I was looking for one among 10 films that contain silicon with an ionisation energy of 5.07 eV, to within 0.10 eV. Each candidate was calculated in turn in VASP using r2SCAN. All structures had been relaxed with PBEsol first, and the calculations here were done on those. The table below lists the band gap of each candidate, taken from earlier calculations.

```
candidate	crystal structure	film	band gap (eV)
Si5C(100)	I-4m2	5.3 Å, H-capped	0.4
Si2GeSn(11-20)	P3m1	4.1 Å, H-capped	2.8
LaNbSi2O8(100)	I-4m2	10.3 Å	2.8
SiGe2Sn(11-20)	R3m	4.1 Å, H-capped	2.2
SrAl2Si2(11-20)	P-3m1	8.4 Å	0.6
SnGeSiC(11-20)	P3m1	7.4 Å	0.5
SiO2(110)	–	11 Å, O at the surface	4.3
Al2SiGeO7(010)	Cm	11.8 Å	3.6
SiGe2Cl(001)	–	10 Å, H-capped, Cl at the surface	1.0
CaMgSi(010)	Pnma	8.8 Å	0.5
```

I relied on a trend seen in earlier results for films that contain silicon: a larger band gap mostly came with a higher ionisation energy.

1. First I calculated Si2GeSn(11-20). Its ionisation energy was 5.66 eV.
2. Since the value was too high, I went for SiGe2Sn(11-20), with a smaller band gap of 2.2 eV. It came out at 5.12 eV.

Since that was close enough to 5.07 eV, this crystal was the one sought.